Goal: find the share of In replaced by Sc at which LaInO3 (Pnma) has a density of 5.674 g/cm³ within 0.060 g/cm³, using PBE calculations in SIESTA. Runs are possible only at 0, 25, 50, 75 and 100 %.

The search begins at 0 %, with a result of 6.833 g/cm³. Too high: that was the outcome of the first run, made at the end of the available range. With the search now confined to one side, 25 % is tried next and gives 6.562 g/cm³. Not yet far enough. At 50 %, further along, the value is 6.285 g/cm³. Since the last step fell short, the next run goes further, to 100 %, and gives 5.682 g/cm³. This falls within the tolerance, so the search for 5.674 g/cm³ ends with four runs.